This search looks for a crystal among 10 films with (010) faces that contain oxygen whose maximum atomic spin moment comes to 2.0 μB, to within 0.1 μB. Each is calculated in turn with PBEsol in SIESTA 5.4.2.

Earlier calculations supply density of states near the Fermi level for all candidates, listed below.

```
candidate       crystal structure                     film  DOS within 0.2 eV of the Fermi level (states/eV per atom)
TaVO4(010)                   Cmmm                   10.0 Å                                                       0.54
NaCoO2(010)                  Pmmn                    4.3 Å                                                       0.48
Hf2V2SeO7(010)                  –  13 Å, Se at the surface                                                       0.56
CrPbO4(010)                  Cmmm                   10.1 Å                                                       0.46
HfVO4(010)                      –   13 Å, O at the surface                                                       0.50
NbFeO4(010)                  Cmmm                   10.1 Å                                                       0.34
TiRuO4(010)                  Cmmm                   13.2 Å                                                       0.55
Sr3Fe2O5(010)                Immm                    3.8 Å                                                       0.32
VGeO4(010)                   Cmmm                    9.7 Å                                                       0.36
Hf2V2SO7(010)                   –   13 Å, S at the surface                                                       0.53
```

Earlier results for films with (010) faces that contain oxygen show that a higher density of states near the Fermi level mostly comes with a smaller maximum atomic spin moment. This guides the choice of candidate. NbFeO4(010) is run first and gives 4.0 μB. Result too high. Next candidate HfVO4(010), density of states near the Fermi level 0.50 states/eV per atom, higher than before. Result 1.1 μB. A straight line through the last two results puts the target at a density of states near the Fermi level of about 0.45 states/eV per atom. Closest remaining: CrPbO4(010) (0.46 states/eV per atom), giving 2.1 μB. This crystal meets the target within tolerance. The search stops here.